Which of 14 crystals of space group P2_1/c has a mean nearest-neighbour distance of 2.51 Å, to within 0.03 Å? We calculate the mean nearest-neighbour distance for one candidate at a time, using PBE+D3(BJ) in GPAW.

For every candidate we already know the mean atomic mass, as shown in the following table.

| candidate | mean atomic mass (u) |
|---|---|
| CuIrAs2I2 | 109.9 |
| CrF2 | 30.0 |
| CuTe2Br | 99.7 |
| As2S3 | 49.2 |
| P2Se3 | 59.8 |
| NbCl5 | 45.0 |
| TaCl5 | 59.7 |
| CuTe2Cl | 88.5 |
| InH3O3 | 23.7 |
| BiBr3 | 112.2 |
| PCl5 | 34.7 |
| ZrS2 | 51.8 |
| ZrSe2 | 83.1 |
| AsCl5 | 42.0 |

Among crystals of space group P2_1/c, a higher mean atomic mass has mostly gone with a larger mean nearest-neighbour distance in earlier results, and this helps us decide what to try next.

1. Our first calculation is for InH3O3, and it gives 1.16 Å.
2. That falls short of the target, so we choose a candidate with a higher mean atomic mass, namely BiBr3 at 112.2 u. The calculation gives 2.89 Å.
3. Fitting a straight line to the last two results, we expect the target near a mean atomic mass of 92.8 u. We try CuTe2Cl, the nearest remaining candidate at 88.5 u, and get 2.44 Å.
4. Using a linear estimate from the last two results, the target should lie at a mean atomic mass of about 92.2 u. The nearest candidate left is CuTe2Br, at 99.7 u, which gives 2.51 Å.

The result is near enough to 2.51 Å, and this crystal is the one we wanted.